I have 8 crystals of space group P-6m2 that contain nitrogen to choose from and want one with a volume per atom of 11.17 Å³, within 0.40 Å³. The volume per atom is calculated with PBE in VASP, candidate by candidate. The mean atomic mass of each candidate is already known and is listed below.

```
candidate	mean atomic mass (u)
Lu2ScN3	72.8
Be2CN	11.0
Y2TaN3	66.8
MgZr2N	55.2
Rb3N	67.6
CuWN2	68.8
B3N2	12.1
C3N4	13.2
```

Earlier results for crystals of space group P-6m2 that contain nitrogen show that those with a higher mean atomic mass mostly have a larger volume per atom. I use this to guide my choice.

I start with CuWN2, whose volume per atom comes out as 12.69 Å³.

Since the value is too high, I choose a crystal with a lower mean atomic mass, namely Y2TaN3 at 66.8 u. Its result is 15.42 Å³.

The rule of thumb fails for Y2TaN3: its result lies further from the target. So the mean atomic mass is only part of the picture, and I keep searching. To bring the value down, I go to a crystal with a lower mean atomic mass: MgZr2N (55.2 u). It gives 18.04 Å³.

For MgZr2N the result went against the rule of thumb and away from the target. This tells me that more than the mean atomic mass matters, and I go on with the search. To bring the value down, I go to a crystal with a lower mean atomic mass: C3N4 (13.2 u). It gives 11.08 Å³.

This crystal meets the requirement, so no further candidates need to be checked.